Finding the biaxial strain in the (100) plane that gives GaCuPCl (I2_12_12_1) a chosen volume per atom

We searched for the biaxial strain in the (100) plane that gave GaCuPCl (I2_12_12_1) a volume per atom of 19.710 Å³, within 0.020 Å³. The calculations used PET-OMAD-S+D3(BJ) in UPET. The answer had to come from runs at -1, 0, +1 and +2 %. Those were the only settings allowed.

At 0 %, the first run gave 19.414 Å³. We had a value that was too low. The physics was clear: stretching a crystal usually gives it more volume. So +1 % came next. Its result was 19.563 Å³. From the last two runs, a straight line gave about +2.0 %. We took +2 %, the closest available. It gave 19.715 Å³. This lay within the tolerance of the target, so we stopped.

The runs were as follows, in order.

```
strain (%)  volume per atom (Å³)
0                         19.414
1                         19.563
2                         19.715
```